**Finding the thickness of a film with (100) faces that gives CaLi2 (I4/mmm) its target mean nearest-neighbour distance**

At which thickness of a film with (100) faces does the mean nearest-neighbour distance of CaLi2 (I4/mmm) hit 3.1348 Å, within 0.0020 Å? We find out by running MACE-MPA-0 calculations in MACE. Keep in mind that the calculations can only be done at 5.7, 9.5, 13.3 and 17.1 Å.

First up is 5.7 Å, giving 3.0972 Å. Run one was already at the end of the range, and the value was too low. That leaves one direction to go, so the next run used 9.5 Å. Result: 3.1291 Å.

We are heading the right way, just not far enough yet. At 13.3 Å the result is 3.1353 Å. Close enough to the target of 3.1348 Å, so we are done after three runs.